## Tuning the mean nearest-neighbour distance of Mn2Ni3Pt3 (P4mm) by strain along [100] under uniaxial stress

The question considered here is the strain along [100] under uniaxial stress at which Mn2Ni3Pt3 (P4mm) attains a mean nearest-neighbour distance of 2.570 Å, with a tolerance of 0.001 Å. Calculations with MACE-MPA-0, carried out in MACE, are used to answer it. Calculations are available only at 0, +1, +2 and +3 %.

The search begins at 0 %, where the result is 2.593 Å. A value that is too high at the very edge of the range leaves only one direction open. Accordingly, +2 % is tried next, with a result of 2.578 Å. On a linear estimate from the last two points, the target would be met at about +3.1 %. A run at +3 %, the nearest setting available, gives 2.569 Å. The value is thus close enough to the target of 2.570 Å, and the search concludes.